Which of 14 crystals that contain lanthanum has an effective electron mass of 0.75 mₑ, within 0.06 mₑ? We calculate the effective electron mass for one candidate at a time with PBE in VASP 6.6.1. The table below lists the minimum direct gap of each candidate from earlier calculations.

```json
[
  {"candidate": "KLaMgMoO6 (F-43m)", "minimum direct gap (eV)": 2.00},
  {"candidate": "La4Zr3O12 (R-3)", "minimum direct gap (eV)": 3.99},
  {"candidate": "LaGaO3 (R-3c)", "minimum direct gap (eV)": 3.47},
  {"candidate": "LaGaO3 (Imma)", "minimum direct gap (eV)": 3.33},
  {"candidate": "La2AlGaO6 (R-3)", "minimum direct gap (eV)": 4.42},
  {"candidate": "La3Ge2N3O4 (Immm)", "minimum direct gap (eV)": 0.76},
  {"candidate": "KLaTaBiO6 (P4mm)", "minimum direct gap (eV)": 1.70},
  {"candidate": "La2LuTaO7 (Cmmm)", "minimum direct gap (eV)": 3.07},
  {"candidate": "Li3LaAsP (P3m1)", "minimum direct gap (eV)": 0.90},
  {"candidate": "LaLuSO2 (P3m1)", "minimum direct gap (eV)": 2.77},
  {"candidate": "La2LuAlO6 (P-6m2)", "minimum direct gap (eV)": 3.47},
  {"candidate": "K2La2Sn3O10 (I4/mmm)", "minimum direct gap (eV)": 1.53},
  {"candidate": "NaLaHf2O6 (Amm2)", "minimum direct gap (eV)": 3.99},
  {"candidate": "LaScO3 (P2/m)", "minimum direct gap (eV)": 3.11}
]
```

Earlier results for crystals that contain lanthanum suggest a rule. Those with a larger minimum direct gap mostly show a larger effective electron mass, and this steers the choice.

First we calculate LaScO3: the effective electron mass is 1.26 mₑ. Since the value is above the target, the next choice is KLaMgMoO6, whose minimum direct gap is smaller at 2.00 eV. The result is 1.05 mₑ. The result exceeds the target. We pick a crystal with a smaller minimum direct gap, K2La2Sn3O10 at 1.53 eV, and obtain 0.32 mₑ. A straight line through the last two results puts the target at a minimum direct gap of about 1.81 eV. Of those left, KLaTaBiO6 comes nearest (1.70 eV), and it gives 0.38 mₑ. This search ends after four runs with no match for the target of 0.75 mₑ. By the search rule, the minimum direct gap of the wanted crystal should lie between 1.70 eV and 2.00 eV. No candidate left on the list has a minimum direct gap there. The best result so far was that of KLaMgMoO6, at 1.05 mₑ.